**Tuning the volume per atom of Rb2S (antifluorite) by biaxial strain in the (001) plane**

This search finds the biaxial strain in the (001) plane for which Rb2S (antifluorite) reaches a volume per atom of 38.9 Å³, with a tolerance of 0.1 Å³. Runs use r2SCAN in VASP 6.6.1. Calculations can be set up at -3, -2, -1 and 0 % and at no other settings.

Starting at -2 % gives 38.2 Å³.

The value is too low. Since stretching a crystal usually gives it more volume, the next run uses 0 %, which gives 39.2 Å³.

A straight-line estimate gives about -0.6 %. The nearest setting, -1 %, yields 38.7 Å³.

Look at -1 % and 0 %. No other setting lies between them. The target of 38.9 Å³ falls between their results. But both results miss the tolerance. So the search ends with -1 % as the closest, at 38.7 Å³. Drawing a straight line between the two results gives about -0.6 %.

The table gives every run from the preceding steps, ordered as they were performed.

| strain (%) | volume per atom (Å³) |
|---|---|
| -2 | 38.2 |
| 0 | 39.2 |
| -1 | 38.7 |